For Nb2O5 (C2/m), the aim is a volume per atom of 13.948 Å³ within 0.006 Å³. The strain along [100] under uniaxial stress is varied, and each setting is calculated with PBEsol in VASP. Only the settings -1, 0, +1 and +2 % were available for the runs.

A first calculation at 0 % gives a value of 13.864 Å³.

Because stretching a crystal usually gives it more volume, a result that is too low tells us which side of the range to try next. We therefore choose +2 % and obtain 13.949 Å³.

The search is therefore complete after two runs.